### Matching a chosen entropy at 298 K within a set of crystals of space group P4/mmm

Which of these 8 crystals of space group P4/mmm reaches an entropy at 298 K of 30.10 J/(K·mol of atoms), to within 0.50 J/(K·mol of atoms)? To find out, we run PET-OMAD-S calculations in UPET, one crystal after another.

The table below lists the volume per atom of each candidate, taken from earlier calculations.

```
candidate  volume per atom (Å³)
TiTaCN                   10.213
PtRu                     14.116
Mg2SeS                   18.816
SrCaF4                   14.572
Sr2CaBiN                 26.037
ZnNi                     11.483
Hg2Pt                    21.694
Y2AsP                    22.933
```

Earlier results for crystals of space group P4/mmm show that those with a larger volume per atom mostly have a higher entropy at 298 K. This guides which candidate to try next. For TiTaCN, the first candidate, we get 19.02 J/(K·mol of atoms). Since we fell short, the next choice is Mg2SeS, with a larger volume per atom of 18.816 Å³. Its result is 30.04 J/(K·mol of atoms). That matches 30.10 J/(K·mol of atoms) within the tolerance, so this crystal is the one, found after two runs.